This section looks for a band gap of 1.428 eV among 11 crystals that contain tin, with a tolerance of 0.100 eV. Calculations use PBEsol in CP2K 2026.2 and are done one by one. The geometries used here come from a prior r2SCAN relaxation.

We already have the mean atomic mass for every candidate, as follows.

\begin{tabular}{lrr}
\hline
candidate & structure & mean atomic mass (u) \\
\hline
GeSnO4 & P6\_3mc & 43 \\
Cs2SnBr6 & Fm-3m & 96 \\
CaSn2PbO6 & Fm-3m & 58 \\
AuSn4 & Ccce & 134 \\
Sr2ZrSnO6 & Fm-3m & 48 \\
Hf2SiSnO8 & Imm2 & 53 \\
Cd4SiSnO8 & P2/m & 52 \\
MnRu5Sn6 & C2/m & 106 \\
FeRu5Sn6 & C2/m & 106 \\
Cu2AgSn3 & R-3c & 99 \\
Sc2ZnSnN4 & Pm & 41 \\
\hline
\end{tabular}

Earlier results for crystals that contain tin show that those with a higher mean atomic mass mostly have a smaller band gap. This guides the choice.

1. We start with GeSnO4, which gives 1.963 eV.
2. The value is above the target, so we pick a higher mean atomic mass. Hf2SiSnO8 has 53 u and gives 2.428 eV.
3. Hf2SiSnO8 did not follow the expected trend. Its result moved away from the target, so the mean atomic mass does not explain everything. The search continues. To bring the value down, a crystal with a higher mean atomic mass is chosen. This is Cs2SnBr6 (96 u), which gives 1.345 eV.

This crystal matches the target. No further candidates are needed.